We next determine the thickness of a film with (11-20) faces that gives NaS (P6_3/mmc) a mean nearest-neighbour distance of 2.4719 Å, within 0.0020 Å, through a series of PET-MAD-S 1.6 calculations in UPET. Runs are available at 4.5, 6.7, 8.9 and 11.2 Å and at no other settings.

Our first calculation was done at 6.7 Å. It yields 2.4489 Å. This is too low, and a single run does not tell us which way to go, so we made a second run at 4.5 Å. It gives 2.4262 Å. This was a step in the wrong direction. Going to the other side instead, at 11.2 Å, gives 2.4715 Å. The result falls within the tolerance, so this setting is the one we keep.